A crystal with a band gap of 1.460 eV, within 0.060 eV, is sought among 10 crystals of four elements. One candidate at a time is calculated with LDA in VASP. Previous calculations give the mean nearest-neighbour distance of all candidates. They are shown in the following table.

| candidate | structure | mean nearest-neighbour distance (Å) |
|---|---|---|
| Si4GePbN8 | R3m | 1.8731 |
| Ba2ScNbO6 | P4/mmm | 2.1572 |
| Th2BiIO2 | P4mm | 2.6792 |
| In7BAs2P6 | Pm | 2.3872 |
| La2ScFeS6 | P4/mmm | 2.4451 |
| TaAlSi2O8 | I-4m2 | 1.6769 |
| Sc4AlInN6 | Cmmm | 2.1470 |
| YScGa10Pt2 | Pmmm | 2.6137 |
| GeSb2Te2Se2 | I-4m2 | 2.8272 |
| ZnHg3Pt3Sn | Pmm2 | 2.7264 |

We rely on a trend found in earlier results for crystals of four elements. A larger mean nearest-neighbour distance there mostly comes with a smaller band gap. This trend informs which candidate to try. The first calculation, for In7BAs2P6, gives 0.164 eV. This result is too low, so the next candidate should have a smaller mean nearest-neighbour distance. It is Si4GePbN8, with a mean nearest-neighbour distance of 1.8731 Å, and gives 0.942 eV. Since the value is too low, TaAlSi2O8 is taken next for its smaller mean nearest-neighbour distance of 1.6769 Å. The result is 3.886 eV. By the search rule and the results so far, the wanted crystal should have a mean nearest-neighbour distance from 1.6769 Å to 1.8731 Å. Among the untried candidates, none has a mean nearest-neighbour distance in this range. The search therefore ends here. The closest result is 0.942 eV, obtained for Si4GePbN8.